At which pressure does CaMg2Sb2 (P-3m1) reach a transverse speed of sound of 2.662 km/s, within 0.005 km/s? PET-OMAD-S calculations in UPET 0.3.1 answer this. Runs can be made at 0, 2, 4, 6 and 8 GPa only.

Start at 0 GPa, which gives 2.582 km/s. Since the first run, at an end setting, already gave a value that is too low, only one side is left. Next: 4 GPa, giving 2.674 km/s. The results at 0 GPa and 4 GPa bracket the target, so 2 GPa is tried next: 2.647 km/s. Between neighbouring settings 2 GPa and 4 GPa the result passes 2.662 km/s without coming within the tolerance. Best: 4 GPa, 2.674 km/s. Interpolated estimate: about 3.1 GPa.

The runs are listed below in the order in which they were made.

```
pressure (GPa)  transverse speed of sound (km/s)
0                                          2.582
4                                          2.674
2                                          2.647
```